This search looks among 11 crystals that contain mercury for a volume per atom of 33.869 Å³, within 0.600 Å³, calculating one candidate at a time with PET-OMAD-S in UPET 0.3.1.

The mean atomic mass of each candidate is already known and is listed below.

```
candidate    structure  mean atomic mass (u)
Cu2HgSiS4        I-42m                 60.50
NaSc2HgTe4      P4/mmm                102.99
BeHg3SeS3          R3m                 98.24
MgHgTe2            R3m                120.02
Hg8Se3S5          P3m1                125.12
LiMg2Hg        Heusler                 64.03
Al5Hg            P-6m2                 55.92
Zn2Hg2TeSe3         Pm                112.06
Cd3HgTe4         P-43m                131.03
BaSrHgAs2         P3m1                115.08
Zn2HgSe2S        I-4m2                 86.89
```

Earlier results for crystals that contain mercury show that those with a higher mean atomic mass mostly have a larger volume per atom, and this guides the choice. First, Hg8Se3S5 is calculated, giving 26.597 Å³. Since the result is too low, Cd3HgTe4 is chosen for its higher mean atomic mass (131.03 u). It gives 34.352 Å³. That value lies within the tolerance, and the search among crystals ends here after two runs.